This search fixes the pressure for which LiCdH2 (P4/mmm) reaches a mean nearest-neighbour distance of 2.06 Å, give or take 0.01 Å. Calculations: PBEsol, Quantum ESPRESSO 7.5. We can run the calculations only at 0, 2.5, 5 and 10 GPa.

First run at 0 GPa: 2.09 Å. So far the value is too high, and pressure usually brings the atoms closer together. This points to 2.5 GPa as the next setting. It gives 2.06 Å. This meets the target of 2.06 Å, so no further runs are needed.